Calculations with PBEsol, run in ABINIT 10.8.3, can tell us at which pressure the volume per atom of VC (rock salt) comes to 8.294 Å³, within a tolerance of 0.020 Å³. Only the following settings can be computed: 0, 5, 10, 15 and 20 GPa.

The first run, at 5 GPa, gives 8.645 Å³.

The value so far is too high. Since pressure lowers the volume per atom, the next setting to try is 15 GPa, on the side this points to. It gives 8.412 Å³.

The last two points, joined by a straight line, suggest about 20.1 GPa. So the next run is at 20 GPa, the nearest setting, with a result of 8.307 Å³.

With this, the target of 8.294 Å³ is met within the tolerance, and no further runs are needed.